We seek, among 8 crystals that contain scandium, a crystal whose volume per atom is 11.2 Å³ to within 0.4 Å³. Each candidate is calculated in turn using r2SCAN in GPAW. The table lists the known mean atomic mass of every candidate.

```
candidate,mean atomic mass (u)
ScAuPb2 (Heusler),164
ScGa3 (Cu3Au type),64
Sc2CuSn (F-43m),68
ScAl3N4 (P3m1),23
ScPtSb (half-Heusler),121
YScAl2N4 (P4mm),30
ScRu (CsCl type),73
Y2Sc3N5 (C2/m),38
```

Among crystals that contain scandium, a higher mean atomic mass mostly goes with a larger volume per atom, according to earlier results. The search uses this rule.

1. The first candidate is ScAuPb2. Its volume per atom comes out as 24.0 Å³.
2. This result is too high. A crystal with a lower mean atomic mass is tried next. That is Y2Sc3N5, with a mean atomic mass of 38 u. It gives 12.7 Å³.
3. The result exceeds the target. We therefore choose ScAl3N4, whose mean atomic mass is lower (23 u), and obtain 11.4 Å³.

This crystal is the one sought, and the search ends.